For TiPd3 (Cu3Au type), the task is to locate the strain along [001] under uniaxial stress that gives a density of 10.56 g/cm³, with a tolerance of 0.01 g/cm³. The runs are done with PBEsol in VASP. We cannot choose the setting freely, because runs are possible only at -1.6, -0.8, 0, +0.8 and +1.6 %.

The first run, at +1.6 %, gives 10.50 g/cm³. As stretching a crystal usually lowers its density, and the present value is too low, the search moves towards +0.8 %. With this setting we obtain 10.53 g/cm³. A linear estimate based on the last two runs places the target at roughly 0.00 %. At 0 %, the closest setting we can use, the result is 10.55 g/cm³. The result therefore meets the target of 10.56 g/cm³ within the tolerance, and we end the search.

The following table summarises the runs made, keeping the order in which they were done.

\begin{tabular}{lr}
\hline
strain (\%) & density (g/cm³) \\
\hline
1.6 & 10.50 \\
0.8 & 10.53 \\
0 & 10.55 \\
\hline
\end{tabular}